### Searching crystals of two elements for a wanted Fermi velocity

Here the candidates are 10 crystals of two elements, and the target is a Fermi velocity of 6.6 ×10⁵ m/s within 0.3 ×10⁵ m/s. We compute it with PBE in VASP 6.6.1 for one crystal at a time.

Previous calculations have already given the volume per atom of all candidates, summarised below.

| candidate | structure | volume per atom (Å³) |
|---|---|---|
| InIr | CsCl type | 17.26 |
| NbRh | P4/mmm | 15.84 |
| Ni3Pt | P-6m2 | 12.46 |
| CuIr | P-3m1 | 13.58 |
| AlAg | Pmmn | 16.83 |
| YAg | CsCl type | 24.18 |
| Ag3Au | R-3m | 17.83 |
| TaW | P4/mmm | 17.35 |
| NbW3 | Fm-3m | 16.53 |
| FeSi | NiAs type | 11.43 |

Previous results for crystals of two elements indicate that the Fermi velocity is mostly higher when the volume per atom is larger. That helps us choose among the candidates. The first candidate is Ni3Pt, and its Fermi velocity comes out as 1.9 ×10⁵ m/s. As the value falls short of the target, the next candidate is chosen with a larger volume per atom. This is TaW (17.35 Å³), which yields 6.5 ×10⁵ m/s. This is the crystal that meets the target of 6.6 ×10⁵ m/s, so the search is complete.